## Picking a crystal by its mean nearest-neighbour distance among crystals of space group Fmm2

Which of these 13 crystals of space group Fmm2 has a mean nearest-neighbour distance of 2.7386 Å, within 0.0200 Å? We calculate the mean nearest-neighbour distance one candidate at a time with r2SCAN in VASP 6.6.1.

The mean atomic mass of each candidate is already known and listed here.

```
candidate      mean atomic mass (u)
Al2Ga5InSb2P6                    59
ZnCu2GeSe2S2                     61
NbWMo                           124
Ta5V3N8                          73
ZnAu2GeSe2S2                     94
Si3SnO8                          28
TiTaNbAl9                        47
NbAl5AgW2                        78
Mg2Zn2Te3Se                      80
Cs2Pb2Br5Cl                     112
Al2GaIn5Sb2P6                    70
ZnAg2GeSe2S2                     72
Ag3SBr                           87
```

For crystals of space group Fmm2, earlier results point to a pattern: when the mean atomic mass is higher, the mean nearest-neighbour distance is mostly larger as well. We choose candidates with that in mind.

We start with Al2GaIn5Sb2P6: 2.4845 Å. The result falls short, so we pick ZnAu2GeSe2S2, whose mean atomic mass is higher at 94 u. We get 2.3628 Å. ZnAu2GeSe2S2 went the wrong way despite its mean atomic mass. So mean atomic mass alone does not decide it, and the search goes on. Since that is too low, we choose NbWMo, with a higher mean atomic mass of 124 u, and obtain 2.7298 Å. This is the crystal we were after, found after three runs.